### The biaxial strain in the (0001) plane at which MgCdS2 (R-3m) reaches a given mean nearest-neighbour distance

For MgCdS2 (R-3m), which biaxial strain in the (0001) plane gives a mean nearest-neighbour distance of 2.6751 Å, within 0.0020 Å? Each run is a PET-OMat-S calculation in UPET. The calculations can be done at -1.5, -0.75, 0, +0.75 and +1.5 % and at no other setting.

The first run is at 0 %. It gives 2.6651 Å. Because stretching a crystal usually moves its atoms apart and the current value is too low, the next setting to try is +1.5 %. This yields 2.6837 Å. A straight line through the last two runs reaches the target at about +0.81 %. The nearest available setting is +0.75 %. It gives 2.6743 Å. The tolerance is met. The search stops here.